For ZrSeS (single layer), we want the biaxial strain in its plane at which its mean nearest-neighbour distance equals 2.625 Å within 0.001 Å. Runs with rSCAN in VASP settle this. Calculations were possible only at 0, +1, +2 and +3 %.

We start at 0 %, which gives 2.609 Å. The value so far is too low. Since stretching a crystal usually moves its atoms apart, the next setting should lie on the side that corrects this, so we try +1 %, which gives 2.617 Å.

The straight line through the last two points meets the target at roughly +2.0 %. At +2 %, the closest available setting, the result is 2.625 Å. With this result inside the tolerance, we can stop the search.